This search covers 15 titanium-doped crystals. We seek a maximum gap near the Fermi level of 3.3 eV within 0.1 eV. Each candidate is calculated in turn with PBEsol in GPAW 26.7.0.

The distance to the site's neighbours of the candidates, from earlier calculations, is listed below.

```
candidate  crystal structure                             defect  mean distance to neighbours (Å)
ZnCo2S4               spinel         Ti-doped, cell of 28 atoms                           2.4093
YVO4                I4_1/amd         Ti-doped, cell of 36 atoms                           1.8022
GeBi2Te4                   –  Ti-doped, sheet, cell of 28 atoms                           2.8211
HfSe2                      –  Ti-doped, sheet, cell of 36 atoms                           2.5723
InCl3                      –  Ti-doped, sheet, cell of 32 atoms                           2.4039
Al2CO                  P-6m2         Ti-doped, cell of 32 atoms                           2.0591
Ga2InAs3               I-4m2         Ti-doped, cell of 30 atoms                           2.4850
Zr3HfO8                 Pmm2         Ti-doped, cell of 24 atoms                           1.8812
VAlSe4                   I-4         Ti-doped, cell of 30 atoms                           2.3847
Al3As2P                 Imm2         Ti-doped, cell of 30 atoms                           2.4636
SnS2                   Fd-3m         Ti-doped, cell of 24 atoms                           2.4554
AlInS3                   R3c         Ti-doped, cell of 30 atoms                           2.4646
ScAlIn2O6                 R3         Ti-doped, cell of 40 atoms                           2.0224
SrHfO3      cubic perovskite         Ti-doped, cell of 40 atoms                           1.9835
ScAl2InO6                 R3         Ti-doped, cell of 40 atoms                           2.0586
```

Among titanium-doped crystals, those with a larger distance to the site's neighbours mostly have a smaller maximum gap near the Fermi level, according to earlier results. The search uses this trend. A first calculation, for Ti-doped SrHfO3, gives 2.9 eV. Since the value is too low, we try Ti-doped Zr3HfO8. Its distance to the site's neighbours of 1.8812 Å is smaller. The result is 3.3 eV. This crystal is the one sought, and the search stops.